Target: a minimum direct gap of 1.29 eV (within 0.05 eV) for GaSe (R3m). The biaxial strain in the (0001) plane is varied and each setting is calculated with PBE+D3(BJ) in VASP. Calculations are available only at -2, -1, 0, +1 and +2 %.

First run: 0 %, giving 0.78 eV.

The value lies below the target, and a probe at −2 % follows to find the direction. It returns 1.27 eV. With this run the target of 1.29 eV is reached within the tolerance, after two runs in all.